The aim was to find the biaxial strain in the (001) plane at which Ga4InAs5 (Imm2) attained a band gap of 0.90 eV within 0.01 eV. Calculations were performed with mBJ in VASP. All calculations used structures previously relaxed with PBE. Only the settings -1, 0, +1 and +2 % were available for the calculations.

The search began at −1 %, which gave 0.93 eV. An extreme setting was used first, and its result was too high. This left settings on one side only. Of these, +1 % was calculated next, with a result of 0.83 eV. A linear estimate based on the last two runs gave about −0.4 %, and the next calculation was made at the nearest setting, 0 %. It gave 0.89 eV. This value fell within the tolerance, so the search was concluded after three runs.